Selecting from crystals that contain yttrium by effective electron mass

This section looks for a crystal among 11 crystals that contain yttrium whose effective electron mass is 0.811 mₑ, within 0.030 mₑ. Candidates are calculated one after another with PBEsol in Quantum ESPRESSO. The table below lists the band gap of each candidate, taken from earlier calculations.

\begin{tabular}{lrr}
\hline
candidate & structure & band gap (eV) \\
\hline
Y2Ga3N5 & I4/mmm & 0.4 \\
YAlIn2O6 & R3 & 2.4 \\
LiYO2 & I4\_1/amd & 4.3 \\
YSc4Al3N8 & Pm & 0.4 \\
YSc4InN6 & P2/m & 0.4 \\
YTlS2 & R-3m & 1.4 \\
YScSi2O7 & C2/c & 4.5 \\
Y2GaN3 & P3m1 & 1.0 \\
Y2Sc3InN6 & Cm & 0.6 \\
YF3 & Fm-3m & 5.9 \\
YAlInN3 & C2/m & 1.5 \\
\hline
\end{tabular}

For crystals that contain yttrium, earlier results suggest that the effective electron mass is mostly larger where the band gap is larger. Candidates are chosen with this in mind. The first candidate is Y2Sc3InN6, and its effective electron mass comes out as 0.342 mₑ. The result falls short of the target. Moving to a larger band gap, the next candidate is YAlInN3 (1.5 eV), which gives 0.176 mₑ. The result for YAlInN3 moved away from the target, against the rule of thumb, so band gap is not all that counts. The search goes on. Since the value is below the target, a candidate with a larger band gap is chosen: YAlIn2O6, at 2.4 eV. Its result is 0.305 mₑ. The last two results, joined by a straight line, point to a band gap near 5.9 eV. Next is YF3, whose band gap of 5.9 eV is the closest remaining. The result is 0.828 mₑ. The search ends here, since this crystal meets the target of 0.811 mₑ.